**Screening films that contain magnesium for a target net spin moment per atom**

The goal is a net spin moment per atom of 0.502 μB, within 0.020 μB, among 10 films that contain magnesium. The candidates are calculated one by one with PBE in the unnamed plane-wave code. From previous calculations we already know the mean nearest-neighbour distance of each candidate. These values are listed here.

| candidate | crystal structure | film | mean nearest-neighbour distance (Å) |
|---|---|---|---|
| Mg2Ti2GaTlAg2(110) | – | 10 Å, Ga at the surface | 2.82 |
| K2MgMnF6(110) | C2/m | 12.4 Å | 2.13 |
| MgCoO2(100) | Pmn2_1 | 4.9 Å | 1.90 |
| Mg2Ti2TlAg2Pb(110) | – | 10 Å, Pb at the surface | 2.86 |
| Mg3Zn4Co2O9(010) | – | 15 Å, Co at the surface | 1.95 |
| MgZn3CdCuO6(10-10) | – | 10 Å, Cu at the surface | 1.96 |
| MgCuO3(0001) | R-3 | 18.2 Å | 1.94 |
| Mg3Zn4Cu2O9(010) | – | 15 Å, Cu at the surface | 1.95 |
| MgCoCu4O6(100) | – | 8 Å, Mg at the surface | 1.90 |
| Mg2Ti2InTlAg2(110) | – | 10 Å, In at the surface | 2.86 |

To pick candidates, we rely on what earlier results for films that contain magnesium show: those with a larger mean nearest-neighbour distance mostly have a smaller net spin moment per atom.

1. For MgCoO2(100), the first candidate, the calculation yields 0.750 μB.
2. The target lies below this value. The next crystal should have a larger mean nearest-neighbour distance, and K2MgMnF6(110), at 2.13 Å, is chosen. Its result is 0.500 μB.

This crystal therefore fulfils the search, which ends after two runs.